Finding the share of Se replaced by Te that gives In6Se5S (Cm) a target mean nearest-neighbour distance

The task is to find the share of Se replaced by Te that gives In6Se5S (Cm) a mean nearest-neighbour distance of 2.80 Å, to within 0.01 Å. The runs use PBE+D3(BJ) in VASP 6.6.1. Calculations are available only at the following settings: 0, 40, 60, 80 and 100 %.

The search begins at 60 %, with a result of 2.73 Å. This is too low, and one run does not show which way to go. A second run at 100 % gives 2.80 Å. The search is complete, since the result now meets the target of 2.80 Å within the tolerance. It used two runs.